Suppose we want a crystal with a band gap of 2.22 eV, give or take 0.09 eV, among 11 crystals that contain germanium. We calculate the band gap of the candidates one by one with revPBE, using VASP 6.6.1. Before starting, it helps to look at the mean nearest-neighbour distance of the candidates, which earlier calculations have already provided.

```
candidate     structure  mean nearest-neighbour distance (Å)
SiGe2Sn3           P3m1                                 2.62
SiGe        zinc blende                                 2.44
Co2Ge          P6_3/mmc                                 2.39
WSiGe              I4mm                                 2.66
ZrSi3Ge2N8         R-3m                                 1.92
SiGeSn2O8            P1                                 1.80
Si5Ge              Imm2                                 2.38
SiGe               R-3m                                 2.43
Si2Ge              P3m1                                 2.41
Ni2Ge          P6_3/mmc                                 2.42
SiGe               P3m1                                 2.43
```

A useful guide here comes from earlier results for crystals that contain germanium. In these, a larger mean nearest-neighbour distance is mostly found together with a smaller band gap, and we chose candidates accordingly. Our first choice is SiGe (P3m1), with a calculated band gap of 0.20 eV. The result is below the target. Following the rule of thumb, we turn to a smaller mean nearest-neighbour distance and try SiGeSn2O8 (1.80 Å), which gives 2.57 eV. Drawing a straight line through the last two results, we expect the target near a mean nearest-neighbour distance of 1.89 Å. The closest remaining candidate is ZrSi3Ge2N8 (1.92 Å), which yields 0.71 eV. At this point the search comes to an end. The rule and the results so far call for a mean nearest-neighbour distance between 1.80 Å and 1.92 Å, but every candidate still untried lies outside that range. The closest value obtained was 2.57 eV, for SiGeSn2O8.